### Finding the share of Sb replaced by As at which ZrTiAl2Sb2 (F222) reaches a target lattice parameter a

Here the share of Sb replaced by As is varied until the lattice parameter a of ZrTiAl2Sb2 (F222) comes to 5.456 Å, allowing 0.002 Å either way. Each run is a SevenNet-l3i5 calculation in SevenNet. The set of settings is fixed at 0, 8.33, 12.5 and 25 %, and runs outside that set are not possible.

Starting at 8.33 %, the calculation gives 5.460 Å.

This is too high. One run does not show which direction to move in, so the second run is at 25 %, giving 5.424 Å.

The target lies between the results at 8.33 % and 25 %, so the next run is at 12.5 %, between the two. It gives 5.450 Å.

No setting hits the target. The target of 5.456 Å lies between the results for 8.33 % and 12.5 %, which are neighbouring settings, but neither result is within tolerance. The closest is 8.33 %, with 5.460 Å. A straight line between the two results reaches the target at about 10.0 %.